### Tuning SnO2 (rutile) to a wanted lattice parameter c by varying the pressure

We want the pressure at which SnO2 (rutile) has a lattice parameter c of 3.2717 Å, give or take 0.0008 Å. The runs below use vdW-DF-cx in SIESTA 5.4.2. The settings available are 0, 1.5, 3 and 6 GPa. No other values can be run.

The run at 0 GPa is the starting point, and it yields 3.2805 Å. The value so far is too high. Since pressure usually shortens the lattice parameters, the next setting to try is 1.5 GPa, and that gives 3.2761 Å.

From the last two results, a straight line hits the target at roughly 3.0 GPa. The nearest setting, 3 GPa, gives 3.2720 Å. That meets the target within the tolerance, and the search ends here.